The search looked for a band gap of 4.858 eV, within 0.200 eV, among 14 crystals that contain fluorine. Each candidate was calculated in turn in GPAW 26.7.0 at the LDA level. The calculations used structures previously relaxed with PBE+D3(BJ). For all candidates, the mean atomic mass was known beforehand:

```
candidate	structure	mean atomic mass (u)
TeF4	P2_12_12_1	40.7
LuCuH2F2	R3m	46.4
Ca2CdSnF8	P4mm	38.6
OsI2F2	Cmmm	96.4
AsH4F	P6_3mc	16.3
SbI3Cl3F5	P1	58.7
NbSbAs2F2	P-6m2	67.1
AsPH8F2	Cm	12.7
SnBr2F2	Cmmm	63.3
SeF4	P2_12_12_1	31.0
SrCa2SnF8	P4mm	36.5
ScCuCl2F2	P4mm	36.2
SiGeN2F2	Cmmm	27.8
SnPF	P3m1	56.2
```

The search was guided by a trend seen earlier for crystals that contain fluorine: where the mean atomic mass was higher, the band gap was mostly smaller.

1. First, ScCuCl2F2 was taken, giving a band gap of 0.000 eV.
2. The result was too low, so a crystal with a lower mean atomic mass was taken next: AsH4F, whose mean atomic mass is 16.3 u. It gave 4.751 eV.

This crystal matched the target of 4.858 eV, and the search was ended after two runs.